**Finding the pressure that gives CdCu2SiSe2S2 (Fmm2) the wanted minimum direct gap**

For CdCu2SiSe2S2 (Fmm2), we look for the pressure at which the minimum direct gap comes to 1.095 eV, allowing 0.006 eV either way. We use r2SCAN in the unnamed code for each calculation. Only the settings 0, 0.5, 1 and 2 GPa can be used for the runs, so we have to pick from this list.

For a start, we try 2 GPa, which gives 1.207 eV. Here is what we know so far: the first run used the end of the range, and its value is too high. The remaining settings all lie on one side of it. Trying 1 GPa next, we get 1.153 eV. If we draw a straight line through the last two results, it hits the target at about -0.07 GPa. We run the nearest available setting, 0 GPa, and get 1.097 eV. That is close enough to the target of 1.095 eV, so the search stops here after three runs.